### The mean nearest-neighbour distance across crystals that contain zirconium and the crystal closest to a target

The task: find, among 12 crystals that contain zirconium, a crystal whose mean nearest-neighbour distance is 2.63 Å within 0.02 Å. We run r2SCAN in VASP, one candidate at a time.

Here is the mean atomic mass of every candidate, which we know beforehand.

\begin{tabular}{lrr}
\hline
candidate & structure & mean atomic mass (u) \\
\hline
CaZrO3 & I4/mcm & 36 \\
ZrP2 & P6/mmm & 51 \\
ZrCo2 & cubic Laves & 70 \\
Zr4CrN5 & I4/m & 49 \\
SrZrNi2Sb2 & R3m & 90 \\
ZrTiSe4 & P-4m2 & 76 \\
ZrTiCN & R3m & 41 \\
Ca2ZrO4 & I4/mmm & 34 \\
MgZrNi2Sb2 & R3m & 79 \\
ZrTi2N3 & C2/c & 38 \\
Zr2SN2 & P6\_3/mmc & 49 \\
ZrHfTi2N2 & Amm2 & 66 \\
\hline
\end{tabular}

Earlier results for crystals that contain zirconium show that those with a higher mean atomic mass mostly have a larger mean nearest-neighbour distance. We use this to choose the next candidate.

The first candidate is ZrP2, and its mean nearest-neighbour distance comes out as 2.54 Å. Below the target, so a higher mean atomic mass is next: ZrHfTi2N2 with 66 u. Result: 2.14 Å. ZrHfTi2N2 broke the pattern and moved away from the target. Mean atomic mass is only a guide, and we continue the search. Since that is too low, we choose SrZrNi2Sb2, with a higher mean atomic mass of 90 u, and obtain 2.62 Å. So this crystal is the one we were looking for.